### Adjusting pressure to reach a target mean nearest-neighbour distance in LiAl (Fd-3m)

To find the pressure at which LiAl (Fd-3m) has a mean nearest-neighbour distance of 2.64 Å within 0.01 Å, runs at several settings are calculated with r2SCAN in GPAW. Calculations are available only at 0, 2.5, 5 and 7.5 GPa.

A first run at 0 GPa yields 2.75 Å. So far the value is too high. It is known that pressure usually brings the atoms closer together, and this points to 5 GPa as the next setting. The calculation there gives 2.67 Å. On a straight line through the last two runs, the target falls at roughly 6.9 GPa. The next run is therefore at 7.5 GPa, which gives 2.64 Å. This meets the target of 2.64 Å within the tolerance, which ends the search.